We ask at which strain along [010] under uniaxial stress the uniaxial stress of GdY3Cu2O8 (Amm2) reaches 2.2 GPa, within 0.5 GPa, and answer with CHGNet 0.3.0 calculations in the chgnet package. We restrict the search to -2, -1, +1 and +2 %, since these are the only settings at which a run is possible.

The first run, at -2 %, gives -5.2 GPa.

The last value is too low, and more stretching needs more tensile stress. So we step to -1 %, where the calculation returns -2.6 GPa.

A straight line through the last two runs reaches the target at about +0.8 %. The nearest available setting is +1 %, which gives 2.4 GPa.

The result matches 2.2 GPa within the tolerance, which ends the search.